Among 16 films that contain silicon, I looked for one with an electron affinity of 2.52 eV (within 0.08 eV), calculating candidates one by one with HSE06 in VASP. These values refer to structures relaxed beforehand with PBE. The table below gives the band gap of the candidates, taken from earlier calculations.

| candidate | crystal structure | film | band gap (eV) |
|---|---|---|---|
| SiGeN2O(010) | Cm | 4.5 Å | 1.870 |
| HfSiO4(110) | F-43m | 5.9 Å | 6.133 |
| Si2GeSn(11-20) | P3m1 | 4.1 Å, H-capped | 3.461 |
| Si3GeSn2(100) | Imm2 | 6.2 Å, H-capped | 1.590 |
| SiGeO4(110) | C222_1 | 5.1 Å | 5.944 |
| Mg2SiSnN4(100) | I-4 | 4.7 Å | 1.646 |
| CaMgAl4Si4(11-20) | – | 8 Å, Mg at the surface | 0.535 |
| Si3Sn(11-20) | P3m1 | 6.1 Å, H-capped | 2.682 |
| Si5Ge(010) | Imm2 | 11.7 Å, H-capped | 1.620 |
| SiC(110) | zinc blende | 18.6 Å, H-capped | 2.518 |
| Si3SnC4(11-20) | P3m1 | 8.1 Å | 0.948 |
| BeSiN2(110) | I-42d | 5.8 Å | 4.291 |
| MgSiN2(010) | Pna2_1 | 6.5 Å | 3.859 |
| SiGe(11-20) | P-3m1 | 4.0 Å, H-capped | 3.434 |
| SiSn(100) | Pmma | 10.5 Å, H-capped | 1.458 |
| Si2SnO6(001) | – | 8 Å, Sn at the surface | 1.617 |

Among films that contain silicon, a larger band gap has generally gone together with a smaller electron affinity in earlier results. The selection here is guided accordingly.

For the first candidate, Si5Ge(010), the electron affinity comes out as 3.36 eV. Since the result is above the target, I chose a crystal with a larger band gap, namely SiGe(11-20) (3.434 eV), which gave 2.53 eV. This crystal is therefore the one that was sought.